Which of 8 crystals that contain phosphorus has a longitudinal speed of sound of 5.956 km/s, within 0.070 km/s? I calculated the longitudinal speed of sound with r2SCAN in VASP, one candidate at a time.

Earlier calculations already give the mean nearest-neighbour distance of each candidate, and I have collected them in the table below.

| candidate | mean nearest-neighbour distance (Å) |
|---|---|
| In4As3P (Amm2) | 2.60 |
| ScCdPS (R3m) | 2.50 |
| B4PN3 (P-43m) | 1.67 |
| GaP (P4_2/mnm) | 2.34 |
| Ag3PSe4 (Pmn2_1) | 2.37 |
| MgPbP2 (I-42d) | 2.56 |
| Mg2Ge2SbAs2P (C2) | 2.45 |
| AlInP2 (P3m1) | 2.41 |

In earlier results for crystals that contain phosphorus, a larger mean nearest-neighbour distance is mostly paired with a lower longitudinal speed of sound. I used that pattern to decide which candidate to try.

1. The first candidate is ScCdPS, and its longitudinal speed of sound comes out as 4.793 km/s.
2. The result is below the target, so I picked AlInP2, whose mean nearest-neighbour distance is smaller at 2.41 Å. It gives 6.020 km/s.

That meets the target of 5.956 km/s, so this crystal is the one.